The question addressed was which of 8 crystals of space group R3m that contain phosphorus would have a density of 5.07 g/cm³ with a tolerance of 0.07 g/cm³. Calculations with SevenNet-0+D3(BJ) in SevenNet were performed on one candidate at a time. The following table gives the mean atomic mass of each candidate, which was known before the search began.

```
candidate  mean atomic mass (u)
In2AsP                     83.9
In5As4P                    90.5
Al2AsP                     40.0
Ga5As4P                    67.9
AlIn4P5                    64.1
AlGa4P5                    46.1
Ga2AsP                     61.3
Al5As4P                    46.6
```

The choice of candidates was guided by earlier results for crystals of space group R3m that contain phosphorus, in which the density was mostly higher where the mean atomic mass was higher.

The search began with AlIn4P5, which gave a density of 4.37 g/cm³. As the value fell short of the target, the next candidate was Ga5As4P, whose mean atomic mass was higher at 67.9 u. The result was 5.06 g/cm³. The crystal was therefore the one sought, and the search concluded.